**W2MoO9 (Cmmm): adjusting strain along [001] under uniaxial stress to reach a chosen volume per atom**

At which strain along [001] under uniaxial stress does the volume per atom of W2MoO9 (Cmmm) come to 14.279 Å³, within 0.030 Å³? We answer this with PBE runs in SIESTA 5.4.2. The setup allows runs at -1.5, 0, +1.5 and +3 % and at no other settings.

We begin with −1.5 %, which yields 13.918 Å³.
The value so far is too low. Since stretching a crystal usually gives it more volume, the next run moves to 0 %, which gives 14.101 Å³.
We fit a straight line to the last two runs, which hits the target near +1.5 %. The run at +1.5 %, closest to that, gives 14.285 Å³.
The value is close enough to 14.279 Å³, so the search closes after three runs.